Let us ask at what shear strain between [1-100] and [11-20] the mean nearest-neighbour distance of TaMoSe2S2 (P3m1) equals 2.496 Å, allowing a tolerance of 0.001 Å. The answer comes from calculations with rev-vdW-DF2, made in CP2K. Calculations are available only at the following settings: 0, +0.75, +1.5 and +2.25 %.

We begin at +2.25 % and obtain 2.488 Å. The first run used a setting at one end of the available range, and its value came out too low. Only the settings on one side of it therefore remain, and the next is +1.5 %, which gives 2.490 Å. Continuing in the same direction to 0 %, since the last step fell short, we find 2.496 Å. That is within the tolerance, and the search stops here.